**Number of layers needed for HfSe2 (CdI2 type) to reach a target electron affinity**

At which number of layers does the electron affinity of HfSe2 (CdI2 type) come to 4.735 eV, within 0.007 eV? HSE06@PBE calculations in GPAW were used to find out. Structural relaxation had been done separately, with PBE+D3(BJ). Runs were restricted to 1, 2, 3 and 4 layers.

The search started at 1 layer, which gave 4.599 eV. The initial setting was at one end of the range, and the result was too low. All remaining candidates lay on one side of it. The next run used 2 layers and gave 4.675 eV. The change was in the right direction but too small. A run further on, at 3 layers, gave 4.714 eV. Moving further in the same direction, a run at 4 layers yielded 4.734 eV. This satisfied the target value, 4.735 eV, within the tolerance. The search was stopped after four runs.

A complete log of the runs, in order of execution, follows.

| layers | electron affinity (eV) |
|---|---|
| 1 | 4.599 |
| 2 | 4.675 |
| 3 | 4.714 |
| 4 | 4.734 |